For Li3AgBrCl3 (I4mm), the thickness of a film with (100) faces is sought at which its band gap comes to 2.76 eV, within 0.03 eV, by means of PBE calculations performed with VASP. Calculations are available only at 5.2, 7.8, 10.3 and 12.9 Å, so the answer can be given only in terms of these settings.

The first setting tried is 12.9 Å, which gives 2.59 eV. The opening run used a setting at the limit of the range, and its value turned out to be too low. This left only one side of the range open, so the search moved on to 7.8 Å, where the value was 2.77 eV. Since this agrees with the target of 2.76 eV within the tolerance, no further runs are needed.